The task is to find the biaxial strain in the (11-20) plane for which the maximum zone-centre phonon frequency without LO shift of CdZnS2 (P3m1) equals 325 cm⁻¹, allowing 1 cm⁻¹. Runs are done with PBE in CP2K 2026.2. The available settings are -3, -2, -1 and 0 %. No runs are possible between or beyond them.

The first calculation, at 0 %, comes out at 307 cm⁻¹.

A value below the target at the end of the range leaves only one direction open. The run with -1 % comes next and gives 311 cm⁻¹.

Not there yet, though the trend is right. The run at -2 % gives 318 cm⁻¹.

From a linear estimate the target lies at about -3.0 %. The run at -3 %, as near as is available, gives 325 cm⁻¹.

Inside the tolerance, so search finished. Total: four runs.

Summary of the runs above, earliest first.

```
strain (%),"max. phonon at Γ, no LO shift (cm⁻¹)"
0,307
-1,311
-2,318
-3,325
```